The task is to find, among 9 crystals that contain indium, a crystal with a band gap of 5.52 eV, to within 0.20 eV. Each candidate is calculated separately with evGW0@PBEsol in VASP. Before these calculations, each structure had been relaxed with HSE06.

The mean atomic mass of every candidate is known beforehand and is shown below.

| candidate | structure | mean atomic mass (u) |
|---|---|---|
| YSc2InN4 | P2/m | 43.7 |
| AlInAs2 | P3m1 | 72.9 |
| Na2InH4IO4 | P4/nmm | 29.6 |
| Na2InH4ClO4 | P4/nmm | 22.0 |
| Na2InH4BrO4 | P4/nmm | 25.7 |
| YScAlInN4 | P2/m | 41.5 |
| In2CdSiO6 | R-3 | 46.6 |
| LaInAu2O4 | C2/m | 89.0 |
| InAgO2 | P6_3/mmc | 63.7 |

A trend from earlier results guides the choice. Among crystals that contain indium, those whose mean atomic mass is higher mostly have a band gap that is smaller. Our first calculation is for LaInAu2O4. The band gap is 2.69 eV. That is too low, so next we pick a crystal with a lower mean atomic mass: InAgO2, at 63.7 u. It gives 1.67 eV. The rule of thumb fails for InAgO2. Its result lies further from the target, so the mean atomic mass does not tell the whole story. We go on. We are below the target, so the next crystal should have a lower mean atomic mass. Na2InH4ClO4 fits, with 22.0 u, and gives 6.51 eV. From the last two points, a straight line gives a mean atomic mass of about 30.5 u for the target. We pick Na2InH4IO4, whose mean atomic mass of 29.6 u is nearest, and obtain 5.66 eV. We are now within the tolerance, so this is the crystal the search was meant to find.